Calculations at the PBE level with GPAW were used to find the biaxial strain in its plane for which the film height of WS2 (single layer) equals 3.121 Å to within 0.004 Å. Runs can be performed only at the settings -2, -1, 0, +1 and +2 %, and no intermediate values are accessible.

At 0 %, a value of 3.145 Å was obtained.

As the result exceeded the target and one run does not indicate the direction, a second calculation was performed at +1 %, yielding 3.123 Å. The deviation from the target of 3.121 Å is smaller than the tolerance, and the search was stopped at this point.